This entry documents a search for the pressure at which K2BaGeO4 (I-4) attains a volume per atom of 19.865 Å³ (tolerance 0.200 Å³), using PBEsol in Quantum ESPRESSO 7.5. The search is restricted to the computed settings, namely 0, 3, 6 and 12 GPa.

The run at 3 GPa, the first of the series, gives 17.804 Å³. As pressure lowers the volume per atom, and the value obtained so far was too low, the search continued with 0 GPa. The result was 19.945 Å³. As the result falls within the tolerance, the search is complete. For reference, interpolation between the runs gives about 0.11 GPa for exactly 19.865 Å³.